### Finding a match for a given volume per atom in crystals that contain antimony

Search among 8 crystals that contain antimony for a volume per atom of 26.820 Å³, tolerance 0.300 Å³. Method: PBE+D3(BJ) in VASP 6.6.1, one candidate per run. Candidates and their known mean atomic mass:

```
candidate     structure  mean atomic mass (u)
BiSbTeS2            R3m                   104
Bi3SbTe3SeS2         Cm                   127
ScSbS3             C2/m                    53
Al2BiSb            P4mm                    96
Sb6Te8S            C2/m                   119
InBi2SbTeSe5         Cm                   118
GaSbP2             P3m1                    63
Ga2SbAs            P4mm                    84
```

Earlier results for crystals that contain antimony show that a higher mean atomic mass mostly goes with a larger volume per atom. This guides the choice. First candidate: InBi2SbTeSe5. Its volume per atom is 28.239 Å³. Above target. Next candidate: BiSbTeS2, whose mean atomic mass is lower at 104 u. Result: 27.116 Å³. This is the crystal that was looked for. The search ends after two runs.